At what biaxial strain in the (10-10) plane is the minimum direct gap of Al2O3 (R-3c) equal to 5.51 eV, within 0.03 eV? We answer with PBEsol runs in VASP. The search is restricted to 0, +0.75, +1.5 and +2.25 %, since no other settings can be run.

A first run at 0 % yields 6.03 eV. Too high already at the end setting: this leaves only the settings on one side. Trying +0.75 % next gives 5.90 eV. Still short of the target in the right direction, we move further to +2.25 %. It yields 5.52 eV. The result meets the target 5.51 eV within the tolerance, so no further run is needed.